**Finding a crystal with a target band gap among crystals of space group P-43m that contain phosphorus**

Among 10 crystals of space group P-43m that contain phosphorus, I looked for one with a band gap of 0.740 eV (within 0.060 eV), calculating candidates one by one with SCAN in VASP. Listed here is the mean nearest-neighbour distance of each candidate, as obtained in earlier calculations.

\begin{tabular}{lr}
\hline
candidate & mean nearest-neighbour distance (Å) \\
\hline
In4Sb3P & 2.688 \\
In4SbP3 & 2.602 \\
B4PN3 & 1.663 \\
Si3P4 & 2.267 \\
GaB3P4 & 2.045 \\
Ga3InP4 & 2.391 \\
B4P3N & 1.791 \\
Al4As3P & 2.413 \\
GaIn3P4 & 2.454 \\
In4As3P & 2.593 \\
\hline
\end{tabular}

Among crystals of space group P-43m that contain phosphorus, a larger mean nearest-neighbour distance has generally gone together with a smaller band gap in earlier results. The selection here is guided accordingly.

The first candidate is In4As3P, with a calculated band gap of 0.179 eV.

Too low, so Si3P4 was next, as its mean nearest-neighbour distance of 2.267 Å is smaller. The result was 0.652 eV.

That is too low, so the next candidate should have a smaller mean nearest-neighbour distance: GaB3P4, at 2.045 Å. It gave 0.715 eV.

That matches the target of 0.740 eV, so this crystal is the one looked for.